To find the strain along [0001] under uniaxial stress giving CuSn (NiAs type) a Fermi velocity of 11.757 ×10⁵ m/s (tolerance 0.010 ×10⁵ m/s), a series of PBE calculations was carried out in FLEUR. The geometries come from an earlier relaxation with PBEsol. Calculations are available only at -2, -1, 0, +1 and +2 %.

The initial calculation, at +1 %, returns 11.490 ×10⁵ m/s. The value is below the target. One run alone does not indicate the direction, so a second is made at 0 %, giving 11.554 ×10⁵ m/s.

The last two runs, joined by a straight line, reach the target at approximately -3.2 %. The next run is therefore at -2 %, which gives 11.755 ×10⁵ m/s. That is close enough to the target of 11.757 ×10⁵ m/s, and the search stops after three runs.